# Searching crystals of space group Pnma that contain germanium for a crystal with a target lattice parameter a

Among 10 crystals of space group Pnma that contain germanium, I searched for one whose lattice parameter a is 5.89 Å to within 0.05 Å. Each candidate was calculated separately with SevenNet-0 in SevenNet. Known mean atomic mass of the candidates:

| candidate | mean atomic mass (u) |
|---|---|
| ZnGeO3 | 37.2 |
| Co2Ge | 63.5 |
| MgGeO3 | 29.0 |
| MoGe2 | 80.4 |
| ZrGe | 81.9 |
| RhGe | 87.8 |
| PdGe | 89.5 |
| Ni2Ge | 63.3 |
| PtGe | 133.9 |
| NiGe | 65.7 |

Among crystals of space group Pnma that contain germanium, earlier results indicate that a higher mean atomic mass usually comes with a larger lattice parameter a. This tells me which candidate to try.

My first calculation was for RhGe. It gave 5.82 Å.

To bring the value up, I picked PdGe, with a higher mean atomic mass (89.5 u), and got 5.88 Å.

With this result inside the tolerance, I have found the crystal, after two runs.